Which of these 10 crystals that contain magnesium has a bulk modulus of 91.77 GPa, within 4.00 GPa? I calculated the bulk modulus one candidate at a time with PBEsol in the unnamed code. For each candidate, the formation energy from earlier calculations is as follows.

```
candidate           formation energy (eV/atom)
MgZr2BrN3 (P4/mmm)                      -1.438
MgZnCd2TeS3 (Pm)                        -0.767
MgNb2S4 (Pnnm)                          -1.365
CaMgO2 (Pmn2_1)                         -2.761
MgNi2Sn (Heusler)                       -0.296
Mg2GaCuSe4 (I-42m)                      -0.807
MgGa2Te4 (I-4)                          -0.437
BaMgSi3 (I-4m2)                         -0.227
Mg4SiGeO8 (F-43m)                       -2.612
Mg3CdTe4 (Pm)                           -0.713
```

Among crystals that contain magnesium, a higher formation energy has mostly gone with a lower bulk modulus in earlier results, so the search uses that as a guide. Starting with Mg3CdTe4, the calculated bulk modulus is 37.26 GPa. The result is below the target, so the next candidate should have a lower formation energy. MgZr2BrN3 has -1.438 eV/atom and comes out at 146.69 GPa. A straight line through the last two results puts the target at a formation energy of about -1.074 eV/atom. Among the remaining candidates, Mg2GaCuSe4 comes nearest, at -0.807 eV/atom. It gives 57.33 GPa. Too low. Going to a lower formation energy, I picked MgNb2S4 (-1.365 eV/atom), which gives 92.18 GPa. This crystal fits the target of 91.77 GPa. The search ends here.